**A search among crystals of three elements for a given band gap: progress report**

Using revPBE in GPAW, we calculate the band gap of 12 crystals of three elements one at a time until we find one at 1.45 eV, within 0.07 eV.

We start from the mean nearest-neighbour distance of each candidate, which earlier calculations provide:

```
candidate  structure  mean nearest-neighbour distance (Å)
In2HgS4       spinel                                 2.63
Al4As3P         Pmm2                                 2.45
Al2InP3         P3m1                                 2.42
ScBO3           R-3c                                 1.55
Al4SbAs3        Pmm2                                 2.53
GaInN2          R-3m                                 2.23
Hg2TeSe         P3m1                                 2.79
GaIn3N4           Pm                                 2.10
TiTaMo2      Heusler                                 2.78
Sc2PBr3       P4/mmm                                 2.69
Al3GaP4        P-43m                                 2.40
GaAlSb2          R3m                                 2.71
```

For crystals of three elements, previous results suggest that the mean nearest-neighbour distance and the band gap tend to move in opposite directions: a larger mean nearest-neighbour distance mostly means a smaller band gap. The search makes use of this.

We started with GaAlSb2, which gives 0.16 eV. Since the value is too low, we picked Al2InP3, which has a smaller mean nearest-neighbour distance of 2.42 Å. The result is 1.45 eV. That matches the target of 1.45 eV within the tolerance, and the search ends after two runs.